### Finding the biaxial strain in the (0001) plane that gives SnSeS (P3m1) the wanted maximum zone-centre phonon frequency without LO shift

For SnSeS (P3m1), the task is to tune the biaxial strain in the (0001) plane until the maximum zone-centre phonon frequency without LO shift is 287.0 cm⁻¹ to within 2.0 cm⁻¹. The calculations were done with LDA in SIESTA. Only 0, +1, +2 and +3 % are available as settings for the runs, so intermediate values can't be checked directly.

The first run, at +1 %, gives 298.6 cm⁻¹. That's too high, and from one run there's no telling which way to go, so the second run is at +3 %. It gives 282.0 cm⁻¹.

A straight line through the last two runs hits the target at about +2.4 %. The nearest setting available is +2 %, which gives 290.8 cm⁻¹. No setting hits the target here. +2 % and +3 % are neighbours, and 287.0 cm⁻¹ lies between their results, but neither lands within the tolerance. The closest is +2 %, with 290.8 cm⁻¹. A straight line between the two results reaches 287.0 cm⁻¹ at about +2.4 %.